Target: a mean nearest-neighbour distance of 2.091 Å for YNbO4 (P-4m2), within 0.001 Å. To get there, the pressure is changed and each run is calculated in Quantum ESPRESSO with PBE. The available settings are 0, 4, 8, 12 and 16 GPa, and no others can be run.

At 0 GPa the result is 2.097 Å. Pressure usually brings the atoms closer together. With the value too high, that points to 8 GPa as the next setting. Result: 2.091 Å. Target reached, and the search ends after two runs.